Here we search 12 crystals that contain nickel for a maximum atomic spin moment of 1.18 μB, to within 0.10 μB. Each candidate is calculated in turn with r2SCAN, using GPAW. Each candidate's density of states near the Fermi level is available from earlier work, summarised here:

| candidate | structure | DOS within 0.2 eV of the Fermi level (states/eV per atom) |
|---|---|---|
| FeNi | CsCl type | 1.32 |
| NiAg9 | P-6m2 | 0.40 |
| Al3CoNiPt | Amm2 | 0.23 |
| NbCo2Ni | P4/mmm | 0.31 |
| CoNi3 | P6_3/mmc | 1.25 |
| AlCoNi | half-Heusler | 1.39 |
| Co6NiIr | P-6m2 | 0.77 |
| NiPt2 | fluorite | 0.65 |
| Fe5Co2Ni2Pt | P4mm | 0.66 |
| Fe2Ni | antifluorite | 0.76 |
| NiCu9 | P-6m2 | 0.38 |
| Fe3Co2Ni | P4/mmm | 0.81 |

In earlier results for crystals that contain nickel, a larger maximum atomic spin moment mostly came with a higher density of states near the Fermi level, so the density of states near the Fermi level serves as a guide. The search opens with Co6NiIr, and the result is 1.97 μB. Too high, so the next pick has a lower density of states near the Fermi level. That is NiAg9, at 0.40 states/eV per atom, and it comes out at 0.60 μB. A linear estimate from the last two results points to a density of states near the Fermi level of about 0.56 states/eV per atom. The closest remaining candidate is NiPt2 (0.65 states/eV per atom), which gives 1.22 μB. This is the crystal we were looking for, found after three runs.